# On the biaxial strain in the (001) plane required for a given density of C (diamond)

This problem asks for the biaxial strain in the (001) plane that brings the density of C (diamond) to 3.52 g/cm³, within 0.01 g/cm³. Each run is a PBEsol calculation in GPAW 26.7.0. Runs are possible at 0, +1.2, +2.4 and +3.6 %, and at no intermediate or other setting.

The initial calculation at 0 % yields 3.56 g/cm³.

The current value is too high. It is known that stretching a crystal usually lowers its density, so the search continues with +1.2 %, which yields 3.49 g/cm³.

Since 0 % and +1.2 % are adjacent settings whose results enclose the target of 3.52 g/cm³, and neither lies within the tolerance, no suitable setting exists. The best available is +1.2 %, giving 3.49 g/cm³. A linear estimate between the two results puts the target at about +0.7 %.